This section determines the biaxial strain in the (0001) plane at which the mean nearest-neighbour distance of Sn4Se3S5 (P3m1) reaches 2.623 Å, within 0.001 Å, using MACE-MPA-0+D3(BJ) calculations in MACE 0.3.16. Runs can be carried out at 0, +0.8, +1.6 and +2.4 %, and at no other setting.

The search begins at +1.6 %, where the result is 2.632 Å.

It is known that stretching a crystal usually moves its atoms apart. As the result so far is too high, the search moves to 0 %, where the value is 2.614 Å.

By a linear estimate through the last two points, the target lies at about +0.80 %. The next run therefore uses +0.8 % and gives 2.623 Å.

This is within the tolerance, and the search ends after three runs.